# Target volume per atom for ZrMo2 (cubic Laves): search over strain along [110] under uniaxial stress

For ZrMo2 (cubic Laves), the strain along [110] under uniaxial stress giving a volume per atom of 18.318 Å³ within 0.009 Å³ is located by calculations with r2SCAN in VASP. Runs can be performed at -1.6, -0.8, 0, +0.8 and +1.6 %, and at no other setting.

The first run, at 0 %, gives 18.271 Å³. It is known that stretching a crystal usually gives it more volume. As the value was too low, the search moved to +1.6 %, and the result was 18.359 Å³. Linear estimation from the last two runs places the target near +0.85 %. The closest available setting, +0.8 %, gives 18.314 Å³. The result agrees with the target of 18.318 Å³ within the tolerance, so no further runs were made.